Biaxial strain in the (110) plane required for a target strain normal to the plane in Nb6PdPt (P4/mmm)

For Nb6PdPt (P4/mmm), the biaxial strain in the (110) plane giving a strain normal to the plane of 0.7 %, within 0.1 %, was sought. The runs used PBE in VASP 6.6.1. Runs were available for -1, -0.5, +0.5 and +1 %, and only for these.

Starting at -0.5 %, the calculation returned 0.5 %.

-1 % was run next and gave 1.1 %. It lay on the side indicated by physics, since a crystal that is stretched in a plane usually gets thinner across it and the value so far had been too low.

Between the neighbouring settings -1 % and -0.5 %, the results bracketed the target of 0.7 %, yet neither lay within the tolerance. The nearer of the two was -0.5 %, at 0.5 %. Interpolating in a straight line gave about -0.67 % for the target.